Which of 10 crystals that contain nitrogen has an effective hole mass of 0.948 mₑ, within a tolerance of 0.020 mₑ? To answer this, the effective hole mass is computed for each candidate in turn with revTPSS in VASP. The atomic positions and cell shapes were taken from earlier relaxations carried out with r2SCAN. Previous calculations have established the band gap of each candidate, and these values are summarized in the table.

| candidate | structure | band gap (eV) |
|---|---|---|
| Sc5AlInN7 | Cm | 0.783 |
| Y3GeN3O2 | Fmm2 | 2.308 |
| Sc3AlInN5 | Imm2 | 0.842 |
| Zn2SiSnN4 | Pc | 1.465 |
| La3GeN3O2 | Fmm2 | 1.909 |
| Zn4SiGeSn2N8 | P1 | 1.160 |
| ScAlIn2N4 | C2/m | 1.460 |
| Sc2AlIn2N5 | R-3m | 1.432 |
| LaHfNO2 | Pmma | 1.259 |
| Si3As3N | P6_3/m | 0.333 |

Prior results for crystals that contain nitrogen suggest that the effective hole mass is mostly larger where the band gap is larger, and the search makes use of this relation.

For Sc2AlIn2N5, the first candidate, the effective hole mass is found to be 0.627 mₑ. The value lies below the target. The next candidate is therefore Y3GeN3O2, with a larger band gap of 2.308 eV, and its calculation yields 0.943 mₑ. Accordingly, this is the crystal sought, and no further candidates need to be examined.